Using MACE with MACE-MPA-0+D3(BJ), elastic constant C11 is calculated candidate by candidate to find which of 12 crystals of four elements reaches 78.18 GPa within 9.00 GPa. For each candidate, the mean nearest-neighbour distance from earlier calculations is shown below.

```
candidate    structure  mean nearest-neighbour distance (Å)
KLaSn2O6        P4/mmm                               2.1943
InCdSbS            R3m                               2.6203
Mg2ZnCdO4         P3m1                               1.9960
Mg2SiGeN4          I-4                               1.8534
ScAl2GaN4         P4mm                               2.0244
Sr2ZrSnO6         P4/m                               2.1841
CsBaBr2Cl       P4/mmm                               3.3120
MgCdSeS            R3m                               2.4995
Ga2In2TeSe3       P3m1                               2.6002
AlAgPt3O8          R3m                               2.0231
MgZnFeH6         F-43m                               1.6968
Ba2TiSnO6        Fm-3m                               2.1730
```

Within crystals of four elements, previous results link a larger mean nearest-neighbour distance mostly to a lower elastic constant C11. The next candidate is chosen with this in mind.

We begin with MgZnFeH6, obtaining 205.95 GPa.

A larger mean nearest-neighbour distance is needed, and Ba2TiSnO6 (2.1730 Å) is calculated next, returning 278.61 GPa.

With Ba2TiSnO6, the rule of thumb based on mean nearest-neighbour distance fails, and the result moves away from the target. The search continues. Since the value is too high, InCdSbS is tried next, having a larger mean nearest-neighbour distance of 2.6203 Å. It yields 66.86 GPa.

Linear estimation from the latest pair suggests a mean nearest-neighbour distance near 2.5964 Å, so Ga2In2TeSe3 (2.6002 Å) is next, yielding 63.01 GPa.

The result for Ga2In2TeSe3 moved away from the target, against the rule of thumb, so mean nearest-neighbour distance is not the only factor. The search continues. Since the value is too low, MgCdSeS is tried next, having a smaller mean nearest-neighbour distance of 2.4995 Å. It yields 77.91 GPa.

With this, the crystal sought is found after five runs.